This search covers 12 crystals that contain carbon. We seek a minimum direct gap of 1.0 eV within 0.2 eV. Each candidate is calculated in turn with G0W0@PBEsol in VASP 6.6.1. All geometries had been optimized with PBE before this work.

The known mean atomic masses of the candidates are as follows.

| candidate | structure | mean atomic mass (u) |
|---|---|---|
| Si5SnC6 | R3 | 27.6 |
| SnC | zinc blende | 65.4 |
| Cs2PtC2 | P-3m1 | 97.0 |
| SiC | zinc blende | 20.0 |
| SiC | wurtzite | 20.0 |
| SiC7 | P-43m | 14.0 |
| Al2CS | R3m | 24.5 |
| SiPbC2 | P3m1 | 64.8 |
| MgAl2C2 | P-3m1 | 20.5 |
| ZrSiC2 | R3m | 35.8 |
| Si3SnC4 | P3m1 | 31.4 |
| GeC | wurtzite | 42.3 |

In earlier results for crystals that contain carbon, a smaller minimum direct gap mostly comes with a higher mean atomic mass. Candidates are chosen with this in mind.

First, Si3SnC4: the minimum direct gap is 3.4 eV. This is too high, so a crystal with a higher mean atomic mass is next: SnC, with 65.4 u. It gives 1.1 eV. This is the crystal sought. In total, two runs were made.